The aim is to identify, among 13 crystals of space group Imm2 that contain selenium, a crystal whose longitudinal speed of sound is 4.03 km/s within 0.08 km/s. Candidates are calculated sequentially with PET-MAD-S 1.6, using UPET. For each candidate, the mean nearest-neighbour distance from earlier calculations is given in the following table.

\begin{tabular}{lr}
\hline
candidate & mean nearest-neighbour distance (Å) \\
\hline
Zn3Cd2TeSe4 & 2.54 \\
Cd2HgSeS2 & 2.57 \\
Sc8Te3Se5 & 2.75 \\
Sc4Cu4Se7S & 2.43 \\
Zn3CdHgSe5 & 2.50 \\
Zn5Te2Se3 & 2.49 \\
Mg3CdHgSe5 & 2.60 \\
Zn3Hg2SeS4 & 2.40 \\
ZnHg2Te2Se & 2.68 \\
Hg3Te2Se & 2.74 \\
Be4HgSe4S & 2.26 \\
MgZn2SeS2 & 2.39 \\
CdHg4Se4S & 2.63 \\
\hline
\end{tabular}

Earlier results show that for crystals of space group Imm2 that contain selenium the longitudinal speed of sound is mostly lower when the mean nearest-neighbour distance is larger. The choice of candidates follows this trend.

The first calculation, for Zn3Cd2TeSe4, gives 3.85 km/s.

As the result lies below the target, Zn5Te2Se3 is chosen next for its smaller mean nearest-neighbour distance of 2.49 Å. It yields 4.07 km/s.

The result agrees with the target of 4.03 km/s within the tolerance, and this crystal is therefore the one that was sought.